To find out which biaxial strain in the (0001) plane gives K2TaNbO6 (R3m) an effective electron mass of 0.74 mₑ, within 0.05 mₑ, we carry out a series of PW91 calculations in SIESTA. Calculations are available only at the following settings: 0, +1.5, +3 and +4.5 %.

A first calculation at 0 % yields 0.59 mₑ.
The opening run was placed at the edge of the range of settings. Its result fell short of the target, which leaves only the settings on one side to explore. Moving to +3 % gives 1.39 mₑ.
The runs at 0 % and +3 % fall on either side of the target. A run at +1.5 %, between the two, gives 0.73 mₑ.
Since this agrees with 0.74 mₑ within the tolerance, the search is complete after three runs.
Exactly 0.74 mₑ would correspond, by interpolation between the runs, to about +1.52 %.